**Finding the biaxial strain in the (0001) plane that gives Ag2BrCl (R-3m) the wanted in-plane stress**

The task is to find out at which biaxial strain in the (0001) plane the in-plane stress of Ag2BrCl (R-3m) equals 0.557 GPa, within 0.100 GPa, using calculations with PBE in VASP 6.6.1. One practical point before we go on: calculations can be done only at -3, -1.5, +1.5 and +3 %.

For a start, we try -3 %, which gives -1.057 GPa.

The current result is too low. We can use what we know, namely that more stretching needs more tensile stress, to pick +1.5 % as the next setting. It gives 0.508 GPa. This result is within the tolerance, and we are done after two runs.